I looked for the share of K replaced by Cs at which KNaSe (half-Heusler) has a lattice parameter a of 7.495 Å, allowing 0.030 Å either way, and used PET-OMAD-S in UPET 0.3.1 for every run. The available settings are 0, 25, 50, 75 and 100 %. No runs are possible between or beyond these values.

I started at 100 %, which gave 7.747 Å. The first run, made at the limit of the available settings, produced a value that was too high. All remaining candidates therefore lay on one side of it, and of these I took 75 %, which gave 7.622 Å. A linear estimate from the last two runs points to about 50 %. I used 50 %, the closest available setting, and it gave 7.497 Å. Since this lies within the tolerance, no further runs were needed. The search took three runs in total.